# Target density among crystals that contain cobalt

The 15 crystals that contain cobalt are searched for a density of 9.1 g/cm³, within 0.2 g/cm³, by calculating one candidate at a time with PBEsol in VASP 6.6.1.

The mean atomic mass of each candidate is already known:

\begin{tabular}{lr}
\hline
candidate & mean atomic mass (u) \\
\hline
Co9Cu5 (Amm2) & 60.58 \\
Co3Pd2 (R-3m) & 77.93 \\
Al2CoCu (I4/mmm) & 44.11 \\
Ta2Co9Mo (R3m) & 82.35 \\
Co3Ru (P-6m2) & 69.47 \\
FeCoB2 (Pmn2\_1) & 34.10 \\
ZnFeCo2 (P4/mmm) & 59.77 \\
Al10Co2Cu2Ir (P4mm) & 47.13 \\
GaCoCu2 (Heusler) & 63.94 \\
Al2Co (I4\_1/amd) & 37.63 \\
Co3Rh (Cu3Au type) & 69.93 \\
Al8Co3NiCu3Pt (Pmm2) & 52.32 \\
CoPd3Ge2 (Amm2) & 87.24 \\
Co2Ni2As3P (Pmm2) & 61.37 \\
Co2Cu (P4/mmm) & 60.47 \\
\hline
\end{tabular}

Among crystals that contain cobalt, those with a higher mean atomic mass have mostly had a higher density in earlier results, and the choice of candidates follows this.

FeCoB2 comes first and gives 7.4 g/cm³. To bring the value up, Al10Co2Cu2Ir with a higher mean atomic mass (47.13 u) is calculated next: 5.0 g/cm³. With Al10Co2Cu2Ir, the result moves away from the target despite its mean atomic mass. The search proceeds. Since the value is too low, the search moves to a higher mean atomic mass: Co3Pd2 (77.93 u), giving 10.5 g/cm³. A straight line through the last two results puts the target at a mean atomic mass of about 70.09 u. Of those left, Co3Rh comes nearest (69.93 u) and gives 10.2 g/cm³. This is too high, so a crystal with a lower mean atomic mass comes next: Co2Ni2As3P, with 61.37 u. It gives 7.8 g/cm³. A straight line through the last two points calls for a mean atomic mass of about 66.01 u. GaCoCu2, whose mean atomic mass is 63.94 u, comes nearest and gives 9.1 g/cm³. This crystal meets the target 9.1 g/cm³ within the tolerance and ends the search after six runs.